Search for the strain along [111] under uniaxial stress at which CsHgBr3 (cubic perovskite) reaches a target mean nearest-neighbour distance

Runs with PBEsol in CP2K 2026.2 determine at which strain along [111] under uniaxial stress the mean nearest-neighbour distance of CsHgBr3 (cubic perovskite) comes to 3.0016 Å, within 0.0009 Å. The available settings are limited to -3, -2, -1 and 0 %.

Starting at 0 % gives 3.0189 Å. So far the result is too high, and because stretching a crystal usually moves its atoms apart, the search moves to -1 %: 3.0127 Å. By a straight line through the last two runs, the target lies near -2.8 %. At -3 %, the nearest available setting, the result is 3.0013 Å. That meets the target: -3 %, with 3.0013 Å.

The runs, in the order in which they were carried out, are as follows.

| strain (%) | mean nearest-neighbour distance (Å) |
|---|---|
| 0 | 3.0189 |
| -1 | 3.0127 |
| -3 | 3.0013 |